The question here is at which biaxial strain in the (001) plane the volume per atom of TiVO4 (P2_1/c) reaches 10.307 Å³, within 0.009 Å³. Calculations with PET-OMat-S in UPET are used to answer it. Only the settings -1.5, -1, -0.5 and 0 % were available for the runs.

First, 0 % is tried, giving 10.498 Å³. It is known that stretching a crystal usually gives it more volume. With the present value too high, the next run therefore uses -1 %, which yields 10.370 Å³.

According to a linear estimate from the last two runs, the target lies near -1.49 %. The closest available setting, -1.5 %, gives 10.308 Å³. This is within the tolerance, so the search ends here.

Gathered here, in order of execution, are all the runs discussed in the preceding paragraphs.

| strain (%) | volume per atom (Å³) |
|---|---|
| 0 | 10.498 |
| -1 | 10.370 |
| -1.5 | 10.308 |